Using r2SCAN in VASP 6.6.1, we look for the strain along a shortest lattice vector under uniaxial stress that brings the minimum direct gap of W2SeS3 (single layer) to 1.694 eV, within 0.020 eV. The structures come from an earlier relaxation with PBE. The answer has to come from a fixed set of settings, because runs are possible only at 0, +1, +2 and +4 %.

At +1 %, our first run yields 1.817 eV. The value lies above the target. A single run gives no direction, so we add a second run at +4 %, which gives 1.650 eV. The target lies between the results at +1 % and +4 %, so we run next at +2 %, between the two. It gives 1.760 eV. We find no setting within the tolerance. The results for +2 % and +4 % enclose the target, 1.694 eV, and +4 % lies closest at 1.650 eV. Drawing a straight line between the two, we estimate the target at about +3.2 %.